The extinction coefficient at 193 nm of 13 crystals that contain tin is calculated one candidate at a time, with HSE06 in VASP, until one reaches 1.381 within 0.090.

The minimum direct gap of each candidate, known from earlier calculations, is listed below.

```
candidate                  minimum direct gap (eV)
ZrSnPb2O6 (P4/mmm)                           3.586
SrSnO3 (Imma)                                3.551
MgSn2SeS2 (I4/mmm)                           1.118
Si5SnN8 (Pm)                                 4.832
SiSn6O8 (F-43m)                              2.612
Mg2SiSnAs4 (I-4)                             1.911
ZrGe2SnO6 (P4/mmm)                           2.847
Ba3SnO4 (Amm2)                               3.233
GeSnO3 (cubic perovskite)                    3.533
GeSnO4 (I-4)                                 4.954
ZnSnP2 (I-42d)                               1.713
SrSnO3 (I4/mcm)                              3.522
Mg4ZnSnO6 (P-3m1)                            1.458
```

Earlier results for crystals that contain tin show that a larger minimum direct gap mostly goes with a lower extinction coefficient at 193 nm. This guides the choice of candidates.

The first candidate is GeSnO4, with an extinction coefficient at 193 nm of 0.490. The value falls short of the target, so the next candidate has a smaller minimum direct gap. ZrSnPb2O6, at 3.586 eV, gives 1.320. After two runs, ZrSnPb2O6 meets the target with 1.320.